GLLB-SC calculations in GPAW 26.7.0 are used to find at which biaxial strain in the (0001) plane the band gap of MgZnO2 (R-3m) equals 4.97 eV, within 0.02 eV. Before these calculations, all structures were relaxed with PBEsol. Calculations can be carried out only at the following settings: -2.4, -1.2, 0, +1.2 and +2.4 %.

A first run at 0 % yields 4.90 eV.

To find the direction, a second run is made at +1.2 %, because the first value is too low. The result is 4.81 eV.

A straight line through the last two runs reaches the target at about -0.9 %. The nearest available setting is -1.2 %, which gives 4.98 eV.

Here the result falls within the tolerance, which concludes the search.